So, for Si9SnC2 (P3), we're looking for the biaxial strain in the (0001) plane where the density comes out at 3.23 g/cm³, within 0.01 g/cm³. Each run is a PBE calculation in GPAW. Here the choice is fixed in advance: a run is possible at -2, -1, 0, +1 and +2 % and at no other setting.

Our first run is at 0 %, and it returns 3.13 g/cm³. Here is the reasoning. The value is too low, and stretching a crystal usually lowers its density. Following that, we pick -1 % and get 3.18 g/cm³. Put a straight line through the last two results and it crosses the target around -2.0 %. The closest setting on offer is -2 %, which gives 3.23 g/cm³. Close enough to 3.23 g/cm³, and the search ends after three runs.